Searching crystals of space group Pm-3m for a target Debye temperature

The aim was to find, among 11 crystals of space group Pm-3m, a crystal whose Debye temperature equals 90.73 K to within 10.00 K. Each candidate was calculated in turn using PBEsol in GPAW.

Prior calculations have established the volume per atom of all the candidates, and we summarise them as follows.

| candidate | volume per atom (Å³) |
|---|---|
| Sr3BiP | 37.08 |
| Ba3GeS4 | 29.49 |
| Ca3SnO | 21.88 |
| SrB6 | 10.38 |
| Cs3AgCl4 | 36.24 |
| Lu3TlC | 20.91 |
| Sc3PbC | 18.27 |
| Ca4Se3S | 24.65 |
| Y3PbC | 22.86 |
| Na3AgBr4 | 24.85 |
| Cs4I3Br | 53.86 |

Earlier data for crystals of space group Pm-3m suggest that the volume per atom and the Debye temperature vary in opposite directions: where the volume per atom is larger, the Debye temperature is mostly lower. The choice of candidates followed this pattern. We began with Y3PbC, for which the Debye temperature was calculated to be 350.06 K. The result lies above the target. The next candidate, Sr3BiP, has a larger volume per atom (37.08 Å³) and gave 223.91 K. A straight line through the last two results places the target at a volume per atom of about 52.09 Å³. Of the remaining candidates, Cs4I3Br (53.86 Å³) comes closest, and it gave 97.49 K. As the value lies within the tolerance, this is the crystal sought, found after three runs.